This section searches 14 films that contain tin for one whose ionisation energy is 5.366 eV, within 0.090 eV. Each candidate is calculated separately with PBEsol in VASP. The candidates and their mean nearest-neighbour distances, taken from earlier calculations, are as follows.

```
candidate          crystal structure                    film  mean nearest-neighbour distance (Å)
Ge4SnTe2S3(11-20)                R3m                   6.0 Å                                 2.49
ZnSnO3(001)                     C2/m                   5.9 Å                                 1.93
ZnSnSbAs(110)                      –  9 Å, As at the surface                                 2.56
ZrSnS4(110)                        –   8 Å, S at the surface                                 2.44
Sn2IF3(110)                     Cmcm                   8.1 Å                                 2.33
PbSnS2(010)                     Amm2                   6.2 Å                                 2.54
MgSnN2(11-20)                    R3m                   5.1 Å                                 1.99
SnGeSiC(11-20)                   R3m                   7.4 Å                                 2.05
Sn4PbTe4Se(100)               I4/mmm                   8.8 Å                                 2.94
GeSnTeS(11-20)                   R3m                   8.2 Å                                 2.57
Mg2SnO4(010)                    Pbam                  14.7 Å                                 1.99
SnPb4Se3S2(11-20)               R-3m                   8.5 Å                                 2.75
SrSnS3(010)                     Pnma                   7.7 Å                                 2.51
Si3SnC4(11-20)                  P3m1                   6.4 Å                                 1.85
```

Earlier results for films that contain tin show that a larger mean nearest-neighbour distance mostly goes with a lower ionisation energy. This tendency guided the choice of candidates.

The first candidate is Sn4PbTe4Se(100), with a calculated ionisation energy of 4.384 eV.

Since the result is too low, GeSnTeS(11-20) is chosen next for its smaller mean nearest-neighbour distance of 2.57 Å. Its calculated value is 4.721 eV.

A linear estimate based on the two most recent results suggests a mean nearest-neighbour distance near 1.86 Å. Calculated next is Si3SnC4(11-20), the nearest remaining at 1.85 Å, giving 5.315 eV.

This crystal is therefore the one sought.